The question is at which biaxial strain in the (001) plane the band gap of Cs2IBrO6 (Cm) reaches 3.05 eV, within 0.01 eV. Calculations with PBE in ABINIT provide the answer. The atomic positions and cell shapes had been optimized beforehand with PBEsol. Calculations are available only at -3, -2, -1 and 0 %, so the search is confined to these settings.

Starting at -3 %, the calculation gives 2.89 eV. With the first run placed at one end of the range of settings and its result too low, the remaining candidates all lay on one side, and the following run, at -2 %, gave 2.99 eV. A straight line through the last two results reaches the target at about -1.4 %. The nearest available setting is -1 %, which gives 3.05 eV. This is close enough to the target of 3.05 eV, and the search ended after three runs.